I want the strain along [0001] under uniaxial stress at which FeNi3 (R-3m) has a density of 9.285 g/cm³, to within 0.009 g/cm³. To find it, I run PBEsol calculations in Quantum ESPRESSO. For the calculations, I am limited to -3.6, -2.4, -1.2 and 0 %.

A first run at 0 % yields 9.114 g/cm³.

-2.4 % is the next setting I try, because the value is too low and stretching a crystal usually lowers its density. It yields 9.232 g/cm³.

I draw a straight line through the last two results. It meets the target near -3.5 %, so I run at -3.6 %, the closest setting, and get 9.287 g/cm³.

The result lies within the tolerance, and I end the search.